The aim is to find the biaxial strain in the (0001) plane at which the minimum direct gap of B3Sb2P (P3m1) reaches 1.418 eV, to within 0.030 eV. This is determined from calculations with HSE06+D3(BJ) in the unnamed code. Before these calculations, the structures had been relaxed using PBEsol. The settings open to calculation are limited to -1, 0, +1 and +2 %.

A first run at +2 % yields 1.357 eV.

With the first result too low at an end of the range, only one side of the settings was left to try. Setting +1 % came next and yielded 1.508 eV.

The search stops here with no setting inside the tolerance. Between the neighbouring settings +1 % and +2 % the result passes 1.418 eV, and a straight line through the two results reaches it at roughly +1.6 %. The closest actual result is that of +2 %, 1.357 eV.